From a set of 10 crystals that contain iodine, a crystal with a maximum zone-centre phonon frequency without LO shift of 205.3 cm⁻¹ is sought, with a tolerance of 8.0 cm⁻¹. The maximum zone-centre phonon frequency without LO shift is computed for one candidate at a time using PBEsol in the unnamed code. The volume per atom of each candidate is known from earlier calculations and is listed below.

| candidate | structure | volume per atom (Å³) |
|---|---|---|
| Zn2SbI | P-6m2 | 24.4 |
| K2SiI5Br | I4mm | 36.7 |
| Cs2SiI5Br | I4mm | 39.3 |
| K2Na3I5 | I4/mmm | 37.2 |
| KTlPb2I6 | P4/mmm | 48.0 |
| Rb2SiI5Br | I4mm | 37.7 |
| TlI | rock salt | 40.8 |
| Cs2HfI6 | Fm-3m | 42.5 |
| SrCaSbI | P4/mmm | 34.5 |
| Ag2HIO | Pnma | 20.3 |

The selection of candidates is guided by earlier results for crystals that contain iodine, in which a larger volume per atom mostly goes with a lower maximum zone-centre phonon frequency without LO shift.

K2SiI5Br is taken as the first candidate. The calculated maximum zone-centre phonon frequency without LO shift is 323.4 cm⁻¹. This is too high, so a crystal with a larger volume per atom is chosen next: Rb2SiI5Br, with a volume per atom of 37.7 Å³. It gives 317.6 cm⁻¹. The value lies above the target. The search therefore moves to TlI, whose volume per atom of 40.8 Å³ is larger, and obtains 54.3 cm⁻¹. The straight line through the two latest results reaches the target at a volume per atom near 39.0 Å³. Cs2SiI5Br, whose volume per atom of 39.3 Å³ is the closest among those left, gives 310.6 cm⁻¹. After four runs, the workflow stops with no result in the required range. The selection rule, applied to the values computed so far, indicates a volume per atom between 39.3 Å³ and 40.8 Å³ for the wanted crystal. None of the candidates not yet computed lies in this range. The value closest to it is 310.6 cm⁻¹, obtained for Cs2SiI5Br.